## Finding a crystal with a set Young's modulus among crystals of space group P6_3/mmc

The task is to find which of 11 crystals of space group P6_3/mmc has a Young's modulus of 140.26 GPa, within 9.00 GPa. The Young's modulus is calculated one candidate at a time with SevenNet-l3i5 in SevenNet. Here is the mean nearest-neighbour distance of each candidate, taken from earlier calculations:

```
candidate  mean nearest-neighbour distance (Å)
VMn2                                      2.36
Hf2VRe3                                   2.72
AlInS3                                    2.44
MnSbO3                                    2.05
Cu                                        2.55
Ti3InN2                                   2.24
Ge                                        2.49
Li3Ag                                     2.84
Ti3AlN2                                   2.21
Ti3GaN2                                   2.20
MgNi2Si                                   2.42
```

Among crystals of space group P6_3/mmc, a larger mean nearest-neighbour distance has mostly gone with a lower Young's modulus in earlier results. I used that to guide the choice. The first candidate is Ti3AlN2, and its Young's modulus comes out at 250.87 GPa. The result is above the target. I therefore moved to a crystal with a larger mean nearest-neighbour distance, namely Ge (2.49 Å), which gives 67.56 GPa. From a linear estimate based on the last two results, a mean nearest-neighbour distance of about 2.38 Å is needed. Among the remaining crystals VMn2, at 2.36 Å, is nearest to that. It gives 218.13 GPa. Drawing a straight line through the last two points, the target should lie near a mean nearest-neighbour distance of 2.43 Å. The closest remaining candidate is AlInS3 at 2.44 Å, which gives 74.93 GPa. A straight line through the last two results puts the target at a mean nearest-neighbour distance of about 2.40 Å. Of the crystals left, MgNi2Si comes nearest (2.42 Å), and it gives 143.99 GPa. This crystal is the answer, since its result is within the tolerance of the target.